To find the share of Au replaced by Ag at which the lattice parameter a of Au (fcc) comes to 4.071 Å (within 0.002 Å), I did a series of PBEsol calculations with VASP. Runs are possible at 0, 25, 50, 75 and 100 % and at no setting in between.

At 100 %, the first result was 4.051 Å. After the first result came back too low at an end of the range, the search could only go one way. 50 % was next in line and returned 4.061 Å. That went the right way but not far enough, so I went further, to 25 %. It gave 4.070 Å. That was close enough, so the search ended after three runs.